At which pressure does the mean nearest-neighbour distance of Li2O (antifluorite) reach 1.983 Å, within 0.002 Å? Calculations with SCAN in GPAW 26.7.0 answer this. The available settings are 0, 2, 4 and 8 GPa, and no other values can be run.

At 0 GPa, the first calculation gives 1.995 Å. The value so far is too high. Since pressure usually brings the atoms closer together, the next setting to try is 4 GPa, which gives 1.969 Å. From a straight line through the two latest points, the target should be near 1.8 GPa. At 2 GPa, the nearest possible setting, we get 1.982 Å. This meets the target of 1.983 Å within the tolerance, and the search ends.

The table below lists every run described above, in the order in which it was made.

\begin{tabular}{lr}
\hline
pressure (GPa) & mean nearest-neighbour distance (Å) \\
\hline
0 & 1.995 \\
4 & 1.969 \\
2 & 1.982 \\
\hline
\end{tabular}